**FePtGe2 (P2_1): search over biaxial strain in the (001) plane for a target in-plane stress**

The question was at which biaxial strain in the (001) plane the in-plane stress of FePtGe2 (P2_1) came to 1.4 GPa, within 0.3 GPa. This was answered by PBE calculations in VASP. Runs were possible only at -2.4, -1.2, +1.2 and +2.4 %.

The first run, at +2.4 %, gave 2.3 GPa. So far the result was too high. It is known that more stretching needs more tensile stress. On that basis -1.2 % was chosen next. It gave -1.7 GPa. A linear estimate placed the target at about +1.6 %. The run was made at +1.2 % instead, as the nearest possible setting, and gave 1.4 GPa. This result was close enough to the target of 1.4 GPa, within the tolerance, and the search was finished.